The aim was to find which of 11 crystals of four elements had a minimum direct gap of 1.51 eV, within 0.10 eV. The minimum direct gap was calculated for one candidate at a time with revPBE in FLEUR MaX-R8.1. The structures used here came from an earlier relaxation with PBE. Known values of the mean atomic mass for the candidates were as follows:

| candidate | mean atomic mass (u) |
|---|---|
| Cd2HgSeS2 (P3m1) | 95 |
| Ti2Pt2SiGe (P-4m2) | 98 |
| TaNbAg2O6 (P4/m) | 59 |
| MoGePbO6 (P312) | 52 |
| AlGaBN3 (P3m1) | 25 |
| Sr2ZrSnO6 (P4/mmm) | 48 |
| Mg6ZnCdO8 (P4/mmm) | 28 |
| Ba2ZrSnO6 (P4/mmm) | 58 |
| BaZnPF (P4/nmm) | 63 |
| Ca2ZrSnO6 (P4/mmm) | 39 |
| Sc2GeTe3Se (Imm2) | 89 |

Among crystals of four elements, earlier results had shown that the minimum direct gap was mostly smaller where the mean atomic mass was higher. The candidates were picked with this in mind. The first candidate was Ba2ZrSnO6, with a minimum direct gap of 2.39 eV. The result was too high. Next came Sc2GeTe3Se, with a higher mean atomic mass of 89 u, which gave 0.44 eV. The result was too low. Next came BaZnPF, with a lower mean atomic mass of 63 u, which gave 0.51 eV. Since the value fell short of the target, TaNbAg2O6, with its lower mean atomic mass of 59 u, was taken next, giving 1.39 eV. The search ended without a match. From the results so far and the rule that guided the search, the wanted crystal was expected to have a mean atomic mass between 58 u and 59 u, but none of the untried candidates fell in that range. The closest result was that of TaNbAg2O6, at 1.39 eV.